For SnO2 (Pa-3) I wanted the share of Sn replaced by Ti at which the density reaches 6.8 g/cm³, within 0.2 g/cm³. I searched for it with rigid-ion Morse calculations in LAMMPS. Runs can be done at 0, 25, 50, 75 and 100 % and at no other setting.

I began with a run at 100 % and got 4.5 g/cm³. The first run, made at the limit of the available settings, produced a value that was too low. All remaining candidates therefore lay on one side of it, and of these I took 75 %, which gave 5.3 g/cm³. Drawing a straight line through the last two results, I expected the target near 28 %. The closest setting I could use was 25 %, which gave 6.8 g/cm³. Since this lies within the tolerance, no further runs were needed. The search took three runs in total.